## Notes on biaxial strain in the (0001) plane and the target mean nearest-neighbour distance of MoS2 (P6_3/mmc)

Target: a mean nearest-neighbour distance of 2.405 Å for MoS2 (P6_3/mmc), within 0.001 Å. To get there, the biaxial strain in the (0001) plane is changed and each run is calculated in the unnamed code with PBE+D3(BJ). The available settings are -1.6, -0.8, 0, +0.8 and +1.6 %, and no others can be run.

First run at -1.6 %: 2.389 Å.

Stretching a crystal usually moves its atoms apart. With the value too low, that points to 0 % as the next setting. Result: 2.400 Å.

Straight-line estimate: +0.73 %. The run at +0.8 %, nearest to it, yields 2.405 Å.

Target reached, and the search ends after three runs.